**Search over biaxial strain in the (001) plane for the wanted minimum direct gap of CsGaS2 (C2/c)**

The question for CsGaS2 (C2/c) is at which biaxial strain in the (001) plane its minimum direct gap reaches 3.025 eV, within 0.009 eV. We are answering it with PBE calculations in VASP. For now, the set of settings we can run is limited to -2.4, -1.2, 0, +1.2 and +2.4 %.

First up is the run at 0 %, which gives 3.070 eV.

Too high so far. To see which way the value moves, we ran a second point at +1.2 % and got 3.028 eV.

That is within the tolerance, so the search ends here after two runs.